This search covers 14 crystals that contain molybdenum and targets a density of 5.14 g/cm³ within 0.30 g/cm³. The density is calculated for each candidate in turn, with PBE in VASP. We list the known mean atomic mass for each candidate here.

\begin{tabular}{lrr}
\hline
candidate & structure & mean atomic mass (u) \\
\hline
NbW2Mo2 & Fmmm & 130.50 \\
TiMo & CsCl type & 71.91 \\
TiRu2Mo & P4/mmm & 86.49 \\
Ta3Mo3C4 & P3m1 & 87.87 \\
MoSnO4F2 & Pmmm & 39.58 \\
HfMoP2 & P-3m1 & 84.10 \\
W3Mo5N8 & Cm & 71.46 \\
TaWMoP3 & P3m1 & 92.28 \\
W2MoSi6 & C222 & 70.24 \\
WMoC2 & Pmm2 & 75.95 \\
Ti4MoN5 & R-3m & 35.75 \\
MoP2 & P6\_3/mmc & 52.63 \\
WMo4 & I4/mmm & 113.53 \\
MoO3 & ReO3 type & 35.99 \\
\hline
\end{tabular}

For crystals that contain molybdenum, earlier results suggest that the density is mostly higher where the mean atomic mass is higher, and the search follows this trend. We start with TiRu2Mo, which gives 9.76 g/cm³. To bring the value down, the search moves to a lower mean atomic mass and takes MoSnO4F2 (39.58 u), which gives 4.21 g/cm³. Fitting a straight line to the last two results gives a mean atomic mass near 47.44 u. Running MoP2, at 52.63 u, yields 5.28 g/cm³. This crystal fits the search, and no further candidates need to be checked.